Among 10 germanium-doped crystals that contain silicon, we look for a change in volume per atom of 1.122 % within 0.040 %, running PET-OMat-S calculations in UPET 0.3.1 for one candidate at a time. Earlier calculations provide the distance to the site's neighbours of each candidate, listed below.

| candidate | crystal structure | defect | mean distance to neighbours (Å) |
|---|---|---|---|
| HfTi3Si8 | C222 | Ge-doped, cell of 24 atoms | 2.729 |
| Cr3Si | Pm-3n | Ge-doped, cell of 32 atoms | 2.553 |
| Zr2Si | I4/mcm | Ge-doped, cell of 24 atoms | 2.821 |
| ZrTiPt2Si2 | Pmn2_1 | Ge-doped, cell of 24 atoms | 2.673 |
| CoNi3Si8 | Cmmm | Ge-doped, cell of 24 atoms | 2.582 |
| HfNiSi | I-4m2 | Ge-doped, −0.75% biaxial strain in the (001) plane, cell of 24 atoms | 2.521 |
| Si2N2O | Cmc2_1 | Ge-doped, cell of 30 atoms | 1.817 |
| CoNiSi4 | P4/nmm | Ge-doped, cell of 48 atoms | 2.584 |
| FeCo2Si | Heusler | Ge-doped, cell of 32 atoms | 2.476 |
| Zr5Si3 | P6_3/mcm | Ge-doped, cell of 48 atoms | 2.958 |

Among germanium-doped crystals that contain silicon, a larger distance to the site's neighbours mostly goes with a smaller change in volume per atom, according to earlier results. The search uses this to pick candidates.

The first candidate is Ge-doped Zr2Si, and its change in volume per atom comes out at 0.450 %. To bring the value up, we take Ge-doped FeCo2Si, a crystal with a smaller distance to the site's neighbours of 2.476 Å. The result is 0.832 %. Too low. We therefore turn to Ge-doped Si2N2O, whose distance to the site's neighbours is smaller at 1.817 Å, and obtain 1.277 %. The search ends without a match. The results so far and the rule that guides the search place the wanted crystal at a distance to the site's neighbours between 1.817 Å and 2.476 Å, but none of the untried candidates falls in that range. The closest result is that of Ge-doped Si2N2O, at 1.277 %.